The substitution energy of 13 lead-doped crystals is to be calculated with PET-MAD-S 1.6+D3(BJ) in UPET 0.3.1, one candidate at a time, until one meets 3.2 eV within 0.1 eV.

For each candidate, the distance to the site's neighbours has already been calculated, and these values are collected in the following table.

| candidate | crystal structure | defect | mean distance to neighbours (Å) |
|---|---|---|---|
| Al8Se7S | Cm | Pb-doped, cell of 32 atoms | 2.7310 |
| Cu3PSe4 | Pmn2_1 | Pb-doped, cell of 32 atoms | 2.8996 |
| Al2PN | P3m1 | Pb-doped, cell of 36 atoms | 2.5495 |
| CuAuO | Cmme | Pb-doped, cell of 24 atoms | 2.3937 |
| GaIn3Te2Se2 | P3m1 | Pb-doped, cell of 32 atoms | 2.8513 |
| RuSb2 | Pnnm | Pb-doped, cell of 24 atoms | 2.9119 |
| Ga3In3Sb4P2 | C222 | Pb-doped, cell of 24 atoms | 2.8616 |
| Ba2TiSnO6 | Fm-3m | Pb-doped, cell of 40 atoms | 2.1451 |
| GaCuTe2 | I-42d | Pb-doped, cell of 32 atoms | 2.9514 |
| GaInBiAs | R3m | Pb-doped, cell of 28 atoms | 2.8392 |
| GaIn4Sb3As2 | Cm | Pb-doped, cell of 30 atoms | 2.8479 |
| Ga3InAs4 | P-43m | Pb-doped, cell of 32 atoms | 2.6570 |
| Sr2HfSnO6 | I4/m | Pb-doped, cell of 40 atoms | 2.1263 |

Among lead-doped crystals, a larger distance to the site's neighbours has mostly gone with a lower substitution energy in earlier results, which helped direct the search.

The first candidate is Pb-doped Cu3PSe4, whose substitution energy comes out as 0.5 eV.

The value falls short of the target, so the next candidate has a smaller distance to the site's neighbours. This is Pb-doped Ba2TiSnO6, with 2.1451 Å, and it gives 2.9 eV.

Since the result lies below the target, we turn to a crystal with a smaller distance to the site's neighbours, namely Pb-doped Sr2HfSnO6 (2.1263 Å), which yields 3.2 eV.

Since this result lies within the tolerance, the crystal is the one sought, and no further candidates were needed.